The aim is to find the biaxial strain in the (001) plane at which the band gap of Sn3Se2S4 (Cm) reaches 0.821 eV, within 0.005 eV. This is determined by a series of PBE+D3(BJ) calculations in GPAW. Calculations are available only at the following settings: -2.25, -1.5, -0.75 and 0 %.

The search begins at 0 %, where the result is 0.873 eV. The initial calculation was made at an extreme setting and produced a value above the target. This leaves only settings on one side, and the search proceeds to -0.75 %, for which the result is 0.867 eV. The previous step went the right way without going far enough. A run at -1.5 %, beyond it, yields 0.820 eV. This is within the tolerance around the target, and no further runs are needed. The search required three runs in total.

The table that follows lists each of the runs described above, ordered as they were performed.

```
strain (%),band gap (eV)
0,0.873
-0.75,0.867
-1.5,0.820
```